**Choosing one of the crystals that contain yttrium by its Young's modulus**

The question here was which of the 10 crystals that contain yttrium reaches a Young's modulus of 316.97 GPa to within 10.00 GPa. I used PET-MAD-S 1.6 in UPET 0.3.1 and calculated the candidates one after the other.

The following table shows the volume per atom of the candidates, as known from earlier calculations.

```
candidate,structure,volume per atom (Å³)
YSc2N3,I4/mmm,12.5
Y3Sc4N7,R-3m,12.7
Y4P2SeS2,P-42m,30.3
YSc6InN8,C2/m,11.9
Y3Si2F,P-4m2,23.6
BaCaY2Mg8,P3m1,28.6
Y2ScAl2In3N8,Pm,11.8
LaYSi,I4/mmm,27.8
Y2GaBSb4,Pm,27.3
Y3BiCl12,Im-3m,37.4
```

Earlier results for crystals that contain yttrium show that those with a larger volume per atom mostly have a lower Young's modulus. I used this to guide my choice.

For LaYSi, the first candidate, I got a Young's modulus of 73.21 GPa. This was too low, so I chose a crystal with a smaller volume per atom next: YSc6InN8, whose volume per atom is 11.9 Å³. It gave 336.29 GPa. I drew a straight line through my last two results, which reaches the target at a volume per atom of roughly 13.1 Å³. I therefore chose Y3Sc4N7, whose volume per atom is 12.7 Å³, and got 323.65 GPa. So this is the crystal I was searching for, and I stopped at this point.